For ZrHfCN (P3m1), the strain along [1-100] under uniaxial stress is sought at which the transverse strain equals 0.27 % to within 0.05 %. The calculations use r2SCAN in VASP 6.6.1. Only the settings -2.4, -1.2, +1.2 and +2.4 % are available for runs.

The first run, at +1.2 %, gives -0.24 %. It is known that a crystal that is stretched in one direction usually shrinks across it. With the current value too low, this points to -1.2 % as the next setting, which gives 0.26 %. This is within the tolerance, and the search ends here.